The aim is to find the biaxial strain in the (001) plane at which the effective electron mass of HgH4C3NCl2 (P-1) reaches 2.41 mₑ, within 0.05 mₑ, using MS-B86bl calculations in VASP. As input, the calculations used structures previously relaxed with HSE06+D3. Runs are possible only at the following settings: 0, +1, +2 and +3 %.

The search begins at 0 %, which gives 2.08 mₑ.

Too low at the extreme setting means the remaining settings are all on one side. The next run uses +2 % and returns 2.69 mₑ.

From the last two runs, a straight line puts the target at about +1.1 %. Closest to that is +1 %, with a result of 2.44 mₑ.

Being within the tolerance, this result concludes the search.